There are 10 crystals of two elements to choose from. The target is a density of 2.58 g/cm³, with a tolerance of 0.30 g/cm³. The candidates are calculated one after another with MS2 in VASP. The mean atomic mass is already known for every candidate. It is listed in the table below.

| candidate | mean atomic mass (u) |
|---|---|
| LuH2 (fluorite) | 59 |
| In3Pd2 (P-3m1) | 111 |
| SiGe4 (I-4m2) | 64 |
| ScF3 (ReO3 type) | 25 |
| SnSe (rock salt) | 99 |
| AuPb4 (Fd-3m) | 205 |
| B6As (R-3m) | 20 |
| ZnPb3 (P6_3/mmc) | 172 |
| MnNi3 (Cu3Au type) | 58 |
| Hg2Pt (P4/mmm) | 199 |

Earlier results for crystals of two elements show a trend. Those with a higher mean atomic mass mostly have a higher density. We use this to guide the choice.

First, ZnPb3 is calculated. The result is 10.80 g/cm³.

This result is too high. So the next candidate should have a lower mean atomic mass. I chose ScF3, with a mean atomic mass of 25 u. It gives 2.54 g/cm³.

The result lies within the tolerance. This crystal is the answer, found after two runs.